At what biaxial strain in the (0001) plane is the volume per atom of TiTa7Al2C6 (P3m1) equal to 12.37 Å³, within 0.01 Å³? We answer with PBEsol runs in SIESTA 5.4.2. Runs are possible only at -1.5, -1, -0.5 and 0 %.

Start at 0 %: the result is 12.53 Å³.

Because stretching a crystal usually gives it more volume, a result that is too high calls for −1 % next. It gives 12.37 Å³.

This is within the tolerance, and the search stops here, after two runs.